We search for the thickness of a film with (110) faces at which the electron affinity of ZnSe (zinc blende) reaches 3.97 eV within 0.01 eV, computing each run with PBE in GPAW 26.7.0. Runs are possible only at 6.1, 8.1, 10.1 and 12.2 Å, and the search therefore stays within this set.

Starting at 12.2 Å, we find 4.05 eV. An extreme setting opens the search, and its result exceeds the target. The remaining candidates therefore all lie on one side. The protocol now runs 10.1 Å and records 3.97 eV. This lies within the tolerance, and the search ends after two runs.